**Locating the biaxial strain in the (001) plane at which Sc2TaVO8 (I-4) attains a given minimum direct gap**

The aim was to find the biaxial strain in the (001) plane for which Sc2TaVO8 (I-4) has a minimum direct gap of 2.87 eV, to a tolerance of 0.01 eV. Calculations were carried out with r2SCAN in VASP. Runs are available at -1.5, 0, +1.5 and +3 % and at no other settings.

An initial calculation at +1.5 % returned 2.83 eV. The result lies below the target. To establish the trend, a second point was calculated at +3 %, giving 2.80 eV. The last two results, joined by a straight line, point to about -0.5 %. A calculation at the nearest available setting, 0 %, gave 2.87 eV. With this value inside the tolerance, the search was concluded.

The following table gathers every run mentioned in this section, arranged in the order in which each was made.

```
strain (%),minimum direct gap (eV)
1.5,2.83
3,2.80
0,2.87
```